The search covers 9 crystals of space group Immm. Sought: a transverse speed of sound of 3.66 km/s within 0.10 km/s, calculated with PET-MAD-S 1.6 in UPET, one candidate per run. Earlier calculations give the following volume per atom for the candidates.

| candidate | volume per atom (Å³) |
|---|---|
| Ti4VN5 | 9.4 |
| AlGa2N3 | 9.0 |
| GaIn2S3 | 21.2 |
| Ta2VC3 | 10.4 |
| Zr4Hf3N7 | 11.9 |
| Cd2HgF6 | 13.4 |
| HfTi2CN2 | 10.5 |
| Na9SbP2 | 22.4 |
| MgHfB4 | 9.7 |

Earlier results for crystals of space group Immm show that a larger volume per atom mostly goes with a lower transverse speed of sound. This guides the choice of the next candidate. First run on MgHfB4: 4.51 km/s. The result is too high. The next candidate is Cd2HgF6, with a larger volume per atom of 13.4 Å³. It gives 2.04 km/s. A linear estimate through the last two points gives a volume per atom of about 11.0 Å³. Candidate HfTi2CN2 (10.5 Å³) is nearest and gives 4.46 km/s. From a linear estimate the target lies at a volume per atom of about 11.5 Å³. Zr4Hf3N7, with 11.9 Å³, comes nearest of those left and gives 3.64 km/s. This crystal meets the target within tolerance, found after four runs. End of search.